Adjustment of biaxial strain in its plane to a target maximum zone-centre phonon frequency without LO shift in InTe (single layer)

We determine the biaxial strain in its plane for which the maximum zone-centre phonon frequency without LO shift of InTe (single layer) comes to 197.1 cm⁻¹, within 0.5 cm⁻¹, by a sequence of calculations with PBE in VASP. At settings other than -2, -1, 0, +1 and +2 %, no runs could be done.

A first run is made at −2 %. It gives 199.7 cm⁻¹. At the outermost setting the first result exceeds the target. The remaining candidates all lie on one side of it, so 0 % follows, with the result 194.2 cm⁻¹.

Drawing a straight line through the two most recent results gives an estimate of about −1.1 %. At the nearest available setting, −1 %, the value is 197.0 cm⁻¹. This result is close enough to the target of 197.1 cm⁻¹, so the search stops here, after three runs in total.